Among 13 crystals that contain silicon, the workflow searches for one with a Debye temperature of 459.39 K within 20.00 K. The Debye temperature is obtained from PET-OMAD-S calculations in UPET 0.3.1, one candidate at a time.

Earlier calculations provide the mean nearest-neighbour distance for every candidate, as shown in the following table.

| candidate | structure | mean nearest-neighbour distance (Å) |
|---|---|---|
| ZrCo2Si2 | I4/mmm | 2.35 |
| NbRhSi | half-Heusler | 2.53 |
| Pt4Si3Ge | Cmc2_1 | 2.43 |
| TiPdSi | Pnma | 2.47 |
| SiGeO4 | I4_1md | 1.79 |
| SrPd2Si2 | I4/mmm | 2.62 |
| La2Y2Si3 | P-6m2 | 2.76 |
| Zn4SiSn3As8 | C2 | 2.44 |
| Si5GeSn2 | Cmm2 | 2.44 |
| Si9Sn | I-4 | 2.37 |
| Cu2HgSiS4 | I-42m | 2.23 |
| ZrSi3C4 | Amm2 | 1.92 |
| Si13Sn | R3 | 2.36 |

For crystals that contain silicon, earlier results indicate that the Debye temperature is mostly lower where the mean nearest-neighbour distance is larger. The search uses this to decide which candidate to try.

The first calculation is for Si13Sn. Its Debye temperature comes out as 489.83 K. The result is above the target. The search therefore moves to a crystal with a larger mean nearest-neighbour distance, Pt4Si3Ge (2.43 Å), which gives 294.81 K. From the last two points, a straight line predicts a mean nearest-neighbour distance of roughly 2.37 Å. The nearest remaining crystal is Si9Sn, with 2.37 Å. It yields 465.95 K. That meets the target of 459.39 K within the tolerance, and the search stops after three runs.